For ZrTi3O8 (P2) I wanted the pressure at which the density reaches 4.789 g/cm³, within 0.030 g/cm³. I searched for it with MACE-MPA-0 calculations in MACE 0.3.16. The available settings are 0, 5, 10 and 15 GPa. No runs are possible between or beyond these values.

I started at 0 GPa, which gave 4.502 g/cm³.

The value so far is too low. Since pressure raises the density, I moved to 10 GPa, which gave 4.773 g/cm³. Since this lies within the tolerance, no further runs were needed. The search took two runs in total.